We search 10 crystals that contain carbon for one with a volume per atom of 12.148 Å³ (to within 0.300 Å³), calculating candidates one by one with PBE+D3(BJ) in Quantum ESPRESSO.

The mean atomic mass is already known for each candidate and is listed below.

```
candidate,mean atomic mass (u)
SiC (Cmmm),20.05
SiC (P6_3/mmc),20.05
Al2CO (F-43m),20.49
SiSnC2 (I-42d),42.70
CO2 (P6_222),14.67
Si5C3 (R3m),22.06
Au4C2N3F3 (P-62m),75.91
SiCO4 (Cmmm),17.35
GeC (rock salt),42.32
Li2C3 (C2/m),9.98
```

In earlier results for crystals that contain carbon, candidates with a higher mean atomic mass were mostly those with a larger volume per atom. This informs which one we try next.

The first candidate is Au4C2N3F3, with a volume per atom of 15.768 Å³.

The value is above the target. The next candidate should have a lower mean atomic mass. SiSnC2 has 42.70 u, and it gives 12.851 Å³.

Fitting a straight line to the last two results gives a mean atomic mass near 34.70 u. Running GeC (rock salt), at 42.32 u, yields 10.236 Å³.

After three runs, the search ends without a match. The results so far, together with the rule guiding the search, place the wanted mean atomic mass between 42.32 u and 42.70 u, but none of the untried candidates falls in that range. The closest result was that of SiSnC2, at 12.851 Å³.